## Dependence of the mean nearest-neighbour distance of Sr2RuS2O2 (I4/mmm) on the biaxial strain in the (110) plane

I looked for the biaxial strain in the (110) plane at which the mean nearest-neighbour distance of Sr2RuS2O2 (I4/mmm) reaches 2.325 Å, within 0.001 Å, by calculating it with PBEsol in VASP 6.6.1. Only -1.5, -0.75, 0, +0.75 and +1.5 % can be used as settings.

I started at -0.75 %, which gives 2.333 Å. I found the value to be too high. As stretching a crystal usually moves its atoms apart, the next setting to try was -1.5 %, and it gave 2.325 Å. That is close enough to the target of 2.325 Å, and no further runs were needed.